## Finding the share of Pt replaced by Pd that gives PtGe (Pnma) a chosen volume per atom

Here we look for the share of Pt replaced by Pd at which the volume per atom of PtGe (Pnma) equals 15.913 Å³, within 0.020 Å³, based on PBEsol calculations in GPAW. Runs are available only at the following settings: 0, 25, 50, 75 and 100 %.

The first calculation is done at 0 % and comes out at 16.177 Å³. A first run at the edge of the range gave too high a value. There is nothing further out to try, so the search moves inward to 25 %, which yields 16.095 Å³. From a straight line through the two latest results, the target should be reached at roughly 80 %. At 75 %, the nearest setting available, the result is 15.917 Å³. That is within the tolerance of the target, so the search ends after three runs in total.

Here is the full list of runs, kept in the order in which they were made.

```
share replaced (%)  volume per atom (Å³)
0                                 16.177
25                                16.095
75                                15.917
```